This section describes a search among 16 crystals that contain antimony for a mean nearest-neighbour distance of 1.963 Å (tolerance 0.040 Å). Candidates were calculated sequentially with PBE in VASP. For all candidates, the mean atomic mass is available beforehand, as listed below.

```
candidate,mean atomic mass (u)
CaSbI (Fmmm),96.2
AlGaInSbAs2 (Pmm2),80.5
Al2In2Sb3As (Fmm2),90.5
Zr4Co4Sb3P (P-43m),83.1
Al2In2Sb3N (Pmm2),82.9
SnSb (I-4m2),120.2
LaBeSbO (P4/nmm),71.4
AlIn4SbAs5P (Cm),84.5
Ba3SrBiSb (Imm2),138.4
GaSb2AsP2 (P3m1),75.0
Cs3BiSbI9 (P3m1),133.7
MnFeSb2O6 (R3),45.0
Sc2GaSbTe5Se (Pm),99.8
AlGa2Sb2N (I-4m2),70.7
Fe2Co4SiSb (R-3m),62.2
Ga3InBiSb2P (Cm),100.9
```

For crystals that contain antimony, earlier calculations indicate that the mean nearest-neighbour distance is mostly larger where the mean atomic mass is higher. This relation informed the order in which candidates were examined. For Ba3SrBiSb, taken first, the result is 3.583 Å. The value lies above the target. The next candidate, MnFeSb2O6, has a lower mean atomic mass of 45.0 u and yields 1.955 Å. This crystal meets the requirement, and no further candidates were examined.